**Selecting among crystals that contain arsenic by band gap**

One candidate at a time, TPSS calculations in VASP 6.6.1 give the band gap of 9 crystals that contain arsenic, until one reaches 0.453 eV within 0.040 eV. These calculations start from structures relaxed with another method, PBE. The known mean atomic mass of the candidates is as follows.

| candidate | structure | mean atomic mass (u) |
|---|---|---|
| KNaSiAs2 | Ima2 | 48.0 |
| GaIn2Sb2As | Cm | 103.0 |
| TaNbMo2As4 | Pm | 95.7 |
| K2Na2SiGeAs4 | C2 | 52.5 |
| B5Sb3As2 | R3m | 56.9 |
| InPt6As | P4/mmm | 170.0 |
| In2BAs3 | P3m1 | 77.5 |
| Ca3Zn6BiAs3P2 | P31m | 67.2 |
| Al5As4P | R3m | 46.6 |

Among crystals that contain arsenic, a higher mean atomic mass mostly goes with a smaller band gap, according to earlier results. This guides the choice of candidates.

For InPt6As, the first candidate, the result is 0.000 eV. The result is too low, so the next candidate has a lower mean atomic mass: GaIn2Sb2As, with 103.0 u. It gives 0.000 eV. Too low. The next candidate, Ca3Zn6BiAs3P2, has a lower mean atomic mass of 67.2 u and gives 0.425 eV. This crystal is the one that was looked for, and the search ends after three runs.